# Which pressure gives HC4NCl (P-1) the desired minimum direct gap

For HC4NCl (P-1), we search for the pressure that gives a minimum direct gap of 1.540 eV within 0.010 eV. The runs use rev-vdW-DF2 in VASP. All geometries had been optimized with HSE06+D3 before this work. Calculations are available only at 0, 2, 4 and 6 GPa.

A first run at 0 GPa yields 1.664 eV. The search began at an end of the available settings. That result exceeds the target. The next candidate is 4 GPa, on the only side left. It yields 1.509 eV. Runs at 0 GPa and 4 GPa bracket the target. We try 2 GPa, between them, and obtain 1.570 eV. Results for 2 GPa and 4 GPa enclose the target of 1.540 eV. These settings are neighbours, and both miss the tolerance. The best result is 1.570 eV, for 2 GPa. Interpolating linearly gives an estimate of about 3.0 GPa.